Matching a required effective electron mass within a set of crystals that contain zinc

This search looked for a crystal among 10 crystals that contain zinc whose effective electron mass was 0.263 mₑ to within 0.005 mₑ. Each candidate was calculated separately with LAK in VASP. The geometries had been relaxed with a different method, r2SCAN, prior to these calculations. Values of minimum direct gap for each candidate, taken from earlier calculations, were as follows.

```
candidate,structure,minimum direct gap (eV)
Zn3CdO4,Cm,0.966
MgZnSe2,Cm,3.042
MgZn4O5,I-4m2,1.781
ZnCd7Se8,P3m1,1.451
MgZn3S4,Pm,3.428
Mg3Zn5Te8,Pm,2.279
Zn2Cd3HgSe6,Cm,1.117
ZnMoO4,I4_1/a,2.395
Zn2Cd3HgS6,Cm,1.687
MgZn3O4,Cm,2.029
```

In earlier results for crystals that contain zinc, a larger effective electron mass was mostly found where the minimum direct gap was larger. This trend guided the search.

The first calculation, for MgZn4O5, gave 0.253 mₑ.

To bring the value up toward the target, MgZn3O4 was taken next for its larger minimum direct gap of 2.029 eV. The result was 0.262 mₑ.

With a result within the tolerance around the target of 0.263 mₑ, this crystal was taken as the match after two runs.